The mean nearest-neighbour distance of Al3SbAs2 (Imm2) is to be brought to 2.5315 Å, within 0.0006 Å, by varying the share of Al replaced by Ga. Each run is a PBE calculation in CP2K 2026.2. Only the settings 0, 16.7, 50, 83.3 and 100 % are available for runs.

At 50 % the first run gives 2.5220 Å. The result falls short of the target. A second run, at 0 %, shows the direction and gives 2.5197 Å. The step went in the wrong direction. A run on the other side, at 83.3 %, yields 2.5277 Å. The last step went the right way but not far enough. The next run, at 100 %, gives 2.5312 Å. That is within the tolerance. The search stops here, after four runs.